The aim is to find, among 13 crystals of space group I-42d, one whose formation energy equals −2.47 eV/atom within 0.06 eV/atom. Candidates are calculated one at a time with PBE+U, using VASP 6.6.1. Earlier calculations provide the volume per atom of each candidate, listed as follows.

```
candidate    volume per atom (Å³)
FeSb2F12                     16.7
Rb5FeNi2O6                   20.0
CsRb4Fe3O6                   21.3
Cs2Rb3Fe3O6                  21.8
Cs5FeNi2O6                   22.6
Sm2EuS4                      22.6
FeP2F12                      13.5
MnCr2F12                     15.4
LiEu4Sb2                     35.5
NiSb2F12                     16.1
FeAs2F12                     14.9
NiP2F12                      12.9
Cs5Fe3O6                     24.1
```

Earlier results for crystals of space group I-42d link a larger volume per atom to a higher formation energy in most cases, and the candidates are chosen accordingly.

The calculation begins with NiP2F12 and yields −2.75 eV/atom. Since the result falls short of the target, the next candidate has a larger volume per atom. This is FeAs2F12 (14.9 Å³), which gives −2.47 eV/atom. It is the crystal that was looked for, and the search ends here.